## Finding the pressure at which MoS2 (P6_3/mmc) reaches a given mean nearest-neighbour distance

At what pressure does the mean nearest-neighbour distance of MoS2 (P6_3/mmc) reach 2.4069 Å, to within 0.0007 Å? We answer this with calculations using rev-vdW-DF2 in Quantum ESPRESSO. Only the settings 0, 1.5, 3 and 4.5 GPa are open to calculation, so the search proceeds over this list alone.

A first calculation at 0 GPa yields 2.4115 Å. So far the value is too high. Since pressure usually brings the atoms closer together, the next setting should lie on the side that corrects this, and we therefore try 1.5 GPa, which gives 2.4064 Å. So 1.5 GPa is the answer, with a value of 2.4064 Å, reached after two runs.